The question here is at which strain along [001] under uniaxial stress the volume per atom of CdS (zinc blende) reaches 24.785 Å³, within 0.008 Å³. I answered it with PBEsol calculations in VASP 6.6.1. Only a fixed set of settings could be run, namely -2, -1, 0, +1 and +2 %.

The first run, at 0 %, gave 24.805 Å³.

The last result was too high, and because stretching a crystal usually gives it more volume, the following run used -1 %. It returned 24.767 Å³. This search found no suitable setting. For the neighbouring settings -1 % and 0 %, the results lie on either side of 24.785 Å³, each outside the tolerance. I take -1 %, at 24.767 Å³, as the closest, and linear interpolation suggests about -0.5 %.